Among 15 crystals that contain germanium, which reaches a Young's modulus of 56 GPa to within 7 GPa? Calculations with the unnamed code at the PBEsol level, one crystal at a time, decide it. Each candidate's volume per atom, from earlier calculations:

| candidate | structure | volume per atom (Å³) |
|---|---|---|
| HfGeSe4 | I4_1/a | 22.273 |
| ZrTaGe2 | P4/mmm | 18.542 |
| HfTi3Ge2 | I4mm | 16.517 |
| Ta2SiGe | Pmmm | 15.920 |
| GeSn2N4 | I-42d | 12.722 |
| Ti2GeSnO8 | Pmmm | 10.601 |
| SiGe7 | P3m1 | 22.384 |
| SrMgGe | P-6m2 | 27.455 |
| Mg3Si2GeP3N3 | P31m | 16.044 |
| YMgGe | P6_3/mmc | 20.986 |
| Si7Ge4Pb | Cm | 22.177 |
| ZrGeO4 | P4/nbm | 10.255 |
| Hf2GeSn | R3m | 21.796 |
| Nb5MnGe2 | P-4m2 | 15.710 |
| AlFe6Ge2 | P-62m | 11.807 |

Earlier results show that, for crystals that contain germanium, the Young's modulus is mostly lower when the volume per atom is larger. This guides which candidate comes next. For Ta2SiGe, the first candidate, the result is 210 GPa. Since the value is too high, we pick SrMgGe with its larger volume per atom (27.455 Å³) and obtain 56 GPa. That matches 56 GPa within tolerance, and this crystal is the one looked for, found after two runs.